The task is to identify, among 12 crystals that contain tungsten, a crystal whose density equals 9.264 g/cm³ within 0.100 g/cm³. Calculations are performed with rev-vdW-DF2 in VASP for one candidate at a time.

To guide the search, we use the mean atomic mass, which is known for each candidate and is shown below.

```
candidate,structure,mean atomic mass (u)
W4Te7Se,P3m1,142
W3Mo,P2/m,162
ReWTeSe3,P3m1,122
Nb2W2Te7Se,P3m1,127
WSe2,P6_3/mmc,114
VWMoS6,Cm,58
CrWP2Cl2,P-6m2,61
WMoTe2Se2,P-6m2,115
NbW3S8,Imm2,75
TaWMo2Se8,P-6m2,99
WSeS,Imm2,98
W4Te5Se3,P3m1,134
```

Since earlier results for crystals that contain tungsten show a higher density mostly accompanying a higher mean atomic mass, this relation serves as a guide in the search.

For W3Mo, with which the search opens, the result is 16.940 g/cm³. The result is above the target, so we continue with NbW3S8, a candidate with a lower mean atomic mass (75 u), and obtain 6.851 g/cm³. The straight line through the last two results hits the target near 96 u in mean atomic mass. Of the crystals left, WSeS is nearest, with 98 u. It comes out at 8.447 g/cm³. By a straight line through the last two results, the target lies near a mean atomic mass of 110 u. WSe2 comes closest among the rest (114 u) and gives 9.177 g/cm³. Since the value falls inside the tolerance, the search ends here with this crystal as the one sought.